Among 13 crystals that contain zinc, one with a band gap of 1.15 eV, within 0.08 eV, is sought. Calculations with PBEsol in SIESTA 5.4.2 are run one candidate at a time. We start from known values of the mean nearest-neighbour distance. Earlier calculations give them for all candidates, as listed below.

```
candidate     structure  mean nearest-neighbour distance (Å)
NbZn3        Cu3Au type                               2.7327
ZnIn2SiO6        P4/mmm                               1.9517
ZnSnN2              R3m                               2.0452
Zn3HgS4              Pm                               2.3569
Mg5Zn5AgAu           Pm                               2.7703
Sc2ZnGeO6          I4/m                               1.9341
Zn2GaIn3O8         R-3m                               2.0475
Zn2Sn2Te3Se          Cm                               2.7653
ZnGeN2           Pna2_1                               1.9097
Zn4Al7Ga            R3m                               2.5793
Ti2ZnSi            Pmmm                               2.7053
MgZnCd2O4            Pm                               2.0272
Zn3CdSe2S2         P3m1                               2.3787
```

We choose candidates using a trend in earlier results for crystals that contain zinc. In these, the band gap is mostly smaller when the mean nearest-neighbour distance is larger.

The search begins with ZnSnN2. Its band gap is 0.00 eV. This is under the target. Next is Sc2ZnGeO6, with a smaller mean nearest-neighbour distance of 1.9341 Å. The result is 2.01 eV. A straight line through the last two points suggests a mean nearest-neighbour distance of about 1.9816 Å. The candidate left that comes nearest is ZnIn2SiO6, with 1.9517 Å. It gives 0.00 eV. The search is complete, and it found nothing. Following the search rule, the wanted crystal should have a mean nearest-neighbour distance from 1.9341 Å to 1.9517 Å. Not one of the untried candidates lies in this span. Over three runs, the closest value was 2.01 eV, for Sc2ZnGeO6.